Matching a required maximum gap near the Fermi level within a set of mercury-doped crystals

Using r2SCAN in GPAW, the maximum gap near the Fermi level is calculated for one candidate after another, in order to find which of 9 mercury-doped crystals reaches 0.680 eV within 0.060 eV.

Earlier calculations provide the distance to the site's neighbours for every candidate, as shown below.

| candidate | crystal structure | defect | mean distance to neighbours (Å) |
|---|---|---|---|
| BeCdGe2P4 | I-4 | Hg-doped, cell of 40 atoms | 2.5050 |
| Al2GaSb3 | P3m1 | Hg-doped, cell of 24 atoms | 2.7754 |
| AlGaInAs3 | Cm | Hg-doped, cell of 24 atoms | 2.6210 |
| BPS4 | I-4 | Hg-doped, cell of 30 atoms | 2.4808 |
| MgGa2SnAs4 | I-42m | Hg-doped, cell of 40 atoms | 2.6424 |
| BP | zinc blende | Hg-doped, cell of 54 atoms | 2.3086 |
| Al2GaAs3 | P3m1 | Hg-doped, cell of 24 atoms | 2.6122 |
| MgAlInO4 | Imma | Hg-doped, cell of 28 atoms | 2.2499 |
| ZnBeSi2As4 | I-4 | Hg-doped, cell of 32 atoms | 2.5663 |

The choice is guided by earlier results for mercury-doped crystals: where the distance to the site's neighbours is larger, the maximum gap near the Fermi level mostly takes a smaller value. For Hg-doped Al2GaSb3, the first candidate, the calculation gives 0.589 eV. To raise the result, the search moves to a smaller distance to the site's neighbours: Hg-doped MgGa2SnAs4, with 2.6424 Å, gives 0.703 eV. This crystal is therefore the one sought, and the search ends.